Among 15 crystals that contain nitrogen, a band gap of 2.69 eV (tolerance 0.10 eV) is sought. Each candidate is calculated in turn with PBE0@PBE using GPAW. The crystal structures had been relaxed beforehand with PBE.

The mean atomic mass of each candidate is already known and is listed below.

| candidate | mean atomic mass (u) |
|---|---|
| Ga4P3N (P-4m2) | 48.2 |
| HfGe5N8 (Pm) | 46.7 |
| HfSiN2O (Cm) | 50.1 |
| Lu2ZrS2N2 (P-6m2) | 76.2 |
| Ge3N4 (I-43d) | 39.1 |
| Si3N4 (I-43d) | 20.0 |
| GaAlN2 (Pmn2_1) | 31.2 |
| GaAlN2 (R-3m) | 31.2 |
| GaN (zinc blende) | 41.9 |
| Si3GeN4O2 (P1) | 24.5 |
| HfSi5N8 (I-4) | 30.8 |
| Y2AlN3 (Immm) | 41.1 |
| Al2In3BN6 (P31m) | 41.1 |
| Y4AlInN6 (Pmmm) | 48.5 |
| AlB3N4 (P-43m) | 14.4 |

Trend from earlier results, limited to crystals that contain nitrogen: higher mean atomic mass, mostly smaller band gap. Candidates are picked accordingly. Run 1 is AlB3N4. Its band gap is 5.63 eV. This is too high, so the next candidate has a higher mean atomic mass: HfGe5N8, with 46.7 u. It gives 3.55 eV. The value is above the target, so HfSiN2O comes next. Its mean atomic mass, 50.1 u, is higher, and its result is 5.24 eV. Against expectation, HfSiN2O moved the result away from the target. The mean atomic mass is a rough guide only. To bring the value down, Lu2ZrS2N2 is taken next, with a higher mean atomic mass of 76.2 u. It gives 2.72 eV. This is the crystal sought, and the search ends.